**Finding a crystal with a given density of states near the Fermi level among films that contain tantalum**

Among 13 films that contain tantalum, we look for one whose density of states near the Fermi level equals 0.420 states/eV per atom to within 0.020 states/eV per atom. The density of states near the Fermi level is calculated with PBEsol in VASP, one candidate after another.

Before starting, we list the mean nearest-neighbour distance of each candidate, which is known from earlier calculations.

| candidate | crystal structure | film | mean nearest-neighbour distance (Å) |
|---|---|---|---|
| HfTa2O6(100) | I4/mmm | 5.3 Å | 2.090 |
| CaMgTa2N4(110) | – | 9 Å, Ca at the surface | 2.115 |
| ZrTaC2(11-20) | R-3m | 4.8 Å | 2.178 |
| TaMoN2(11-20) | P3m1 | 4.6 Å | 1.986 |
| Ta3W2C5(11-20) | – | 8 Å, W at the surface | 2.115 |
| TaNb3N4(10-10) | – | 10 Å, Ta at the surface | 2.146 |
| TaNbCN(11-20) | R-3m | 4.7 Å | 2.138 |
| Ta2NbMo3(010) | – | 14 Å, Nb at the surface | 2.715 |
| TaNbW2O8(010) | Cmm2 | 10.5 Å | 1.957 |
| Ta5NbN6(10-10) | P-62m | 9.0 Å | 2.028 |
| TaW(010) | Cmmm | 9.1 Å | 2.722 |
| Ta2VN3(10-10) | – | 8 Å, V at the surface | 2.110 |
| TaN(10-10) | P-62m | 7.5 Å | 2.078 |

Since earlier results for films that contain tantalum mostly pair a larger mean nearest-neighbour distance with a higher density of states near the Fermi level, we can use the mean nearest-neighbour distance to steer the search among these candidates. Our first choice is Ta5NbN6(10-10), for which we obtain 0.458 states/eV per atom. Since the result is too high, TaNbW2O8(010) comes next. Its mean nearest-neighbour distance of 1.957 Å is smaller. The calculation gives 0.415 states/eV per atom. That falls within the tolerance, so the search ends here with this crystal after two runs.